**The effective hole mass of crystals of space group P4/nmm and the search for a match**

We want a crystal with an effective hole mass of 1.91 mₑ, to within 0.05 mₑ, from a list of 13 crystals of space group P4/nmm. The calculations, with r2SCAN in VASP, go one candidate at a time.

For each of the candidates, the minimum direct gap is known from previous calculations:

| candidate | minimum direct gap (eV) |
|---|---|
| RbKS | 2.7 |
| LaMnBiO | 0.9 |
| WMoO6 | 0.5 |
| LaCuTeO | 1.5 |
| LaZnPO | 0.9 |
| LaMnAsO | 1.3 |
| NaMnBi | 0.9 |
| CaLiSb | 1.2 |
| NaCdSb | 0.4 |
| MgCdO2 | 2.0 |
| LaMnPO | 1.2 |
| LaMnSbO | 1.0 |
| CaHfN2 | 2.2 |

The choice of candidates is guided by what earlier results show for crystals of space group P4/nmm: a larger minimum direct gap usually comes with a larger effective hole mass. We start with LaMnSbO. Its effective hole mass is 0.40 mₑ. The last result lies below the target, which calls for a larger minimum direct gap. The candidate CaHfN2, at 2.2 eV, yields 0.64 mₑ. The result is below the target. Turning to a crystal with a larger minimum direct gap, we pick RbKS (2.7 eV) and get 1.93 mₑ. The value now falls within the accepted range around the target, so this is the crystal the search was after.